## Search among crystals that contain molybdenum for a crystal with a given density of states near the Fermi level

This search looked for a crystal among 13 crystals that contain molybdenum whose density of states near the Fermi level was 0.418 states/eV per atom to within 0.020 states/eV per atom. Each candidate was calculated separately with PBE in Quantum ESPRESSO. The geometries had been relaxed with a different method, PBEsol, prior to these calculations.

For each candidate, the mean atomic mass was known beforehand:

| candidate | mean atomic mass (u) |
|---|---|
| CoNiMo2Si2 (R-3m) | 61 |
| TaNbMoP3 (P3m1) | 77 |
| MoC (zinc blende) | 54 |
| MoSiC2 (R3m) | 37 |
| ZrMoN2 (P-6m2) | 54 |
| CoRuWMo (Pmmm) | 110 |
| VMoN2 (P3m1) | 44 |
| TiCo3Rh3Mo (P-4m2) | 79 |
| WMoC2 (Pmm2) | 76 |
| PtMo (Pmma) | 146 |
| CoW6Mo (P-6m2) | 157 |
| WMo (R-3m) | 140 |
| Mo2S3O3 (C2/m) | 42 |

In earlier results for crystals that contain molybdenum, a higher density of states near the Fermi level was mostly found where the mean atomic mass was higher. This trend guided the search.

1. Starting with CoRuWMo, the result was 0.823 states/eV per atom.
2. The value was too high. The search moved to a lower mean atomic mass with Mo2S3O3 (42 u), which gave 0.340 states/eV per atom.
3. To bring the value up toward the target, MoC was taken next for its higher mean atomic mass of 54 u. The result was 0.610 states/eV per atom.
4. The last two results, joined by a straight line, suggested a mean atomic mass of about 45 u. The next run was therefore for VMoN2, at 44 u, and gave 0.409 states/eV per atom.

With a result within the tolerance around the target of 0.418 states/eV per atom, this crystal was taken as the match after four runs.